Runs in the unnamed code with PBEsol are used to find the share of Te replaced by S at which the volume per atom of CdTe (zinc blende) comes to 25.531 Å³, to within 0.400 Å³. Calculations are limited to 0, 25, 50, 75 and 100 %.

At 100 %, the first calculation gives 24.699 Å³. 75 % comes next and gives 26.872 Å³. The opening run, made at the end of the range, came out too low, which left only one direction to search. The search ends without a match. 75 % and 100 % are neighbours among the available settings, and their results bracket 25.531 Å³, yet both fall outside the tolerance. The closer one is 100 %, with 24.699 Å³. Linear interpolation puts the target at about 90 %.